The task is to find the share of Ir replaced by Se at which IrO2 (rutile) has a lattice parameter c of 3.1824 Å, give or take 0.0010 Å. We use PET-OMAD-S in UPET and try one setting after another. Only 0, 6.25, 12.5 and 25 % are available as settings for the runs, and any answer must be chosen from among them.

Our first calculation, at 12.5 %, yields 3.1685 Å. So far the result is too low. With only one point we do not know which way the setting should move, so a second run at 0 % follows, giving 3.1536 Å.

From a linear estimate based on the latest two runs, the target should be reached at about 24.2 %. We choose 25 % as the nearest setting and obtain 3.1825 Å. The result lies within the tolerance, which means the search is finished. Reaching 3.1824 Å took three runs.

It helps to see the runs side by side, so the table that follows collects them in the order we ran them.

```
share replaced (%),c (Å)
12.5,3.1685
0,3.1536
25,3.1825
```